To find the biaxial strain in the (0001) plane at which the mean nearest-neighbour distance of Al8C4S3O (R3m) comes to 2.005 Å within 0.001 Å, we ran PBEsol calculations in GPAW. Runs were only possible at 0, +0.5, +1 and +1.5 %.

The search began at 0 %. The result was 1.992 Å. Because stretching a crystal usually moves its atoms apart and the last result was too low, the next setting followed directly: +1 %. Its run gave 2.001 Å. Drawing a straight line through the last two results put the target near +1.44 %. The closest setting we could use was +1.5 %. It gave 2.005 Å. This was within the tolerance, so the search ended after three runs.